At what strain along [001] under uniaxial stress would the transverse strain of BaCrSb2 (I4/mmm) reach −0.503 %, within 0.060 %? Calculations with PBEsol in VASP were used to find out. Only a fixed set of settings was available for the simulations: -1.6, -0.8, +0.8 and +1.6 %.

The first run, at −0.8 %, gave 0.309 %.

With the current value too high, the search drew on a basic fact: a crystal that is stretched in one direction usually shrinks across it. Following it, the next run was made at +0.8 % and gave −0.252 %.

Fitting a straight line to the last two runs gave an estimate of about +1.52 %. The closest available setting was +1.6 %, and it yielded −0.490 %.

That settled it. The result lay within the tolerance, and three runs had been enough.